The question here is which biaxial strain in the (110) plane gives BaO2 (I4/mmm) a band gap of 3.980 eV, to within 0.004 eV. Calculations with HSE06@PBE, run in GPAW 26.7.0, are used to answer it. Lattice and atomic positions were taken from an earlier relaxation carried out with PBE. The possible settings for a run are limited to -2, -1, 0, +1 and +2 %, so the answer has to be found among these values.

Starting at 0 %, the result is 3.970 eV.

This is too low. One run does not show which way to move, so a second run is made at −1 %. It gives 3.937 eV.

The last step went the wrong way, so the next run is at +2 %, on the other side. It gives 3.995 eV.

From the last two results a linear estimate of +1.2 % follows. The nearest available setting to this is +1 %, which gives 3.982 eV.

That is within the tolerance, and no further run is needed.